### Which pressure brings the mean nearest-neighbour distance of ZrTiO4 (R-3m) to a set value?

At which pressure does the mean nearest-neighbour distance of ZrTiO4 (R-3m) reach 2.0783 Å, within 0.0008 Å? You answer this with PBEsol calculations in Quantum ESPRESSO. Only the settings 0, 1.5, 3 and 6 GPa are available for runs.

At 1.5 GPa, the first calculation yields 2.0828 Å. So far the result is too high. We know that pressure usually brings the atoms closer together. This tells us which side to search, and the next run uses 6 GPa, which gives 2.0710 Å. From a linear estimate, the target lies at about 3.2 GPa. You run the nearest setting, 3 GPa, which gives 2.0787 Å. This lies within the tolerance, so the search stops.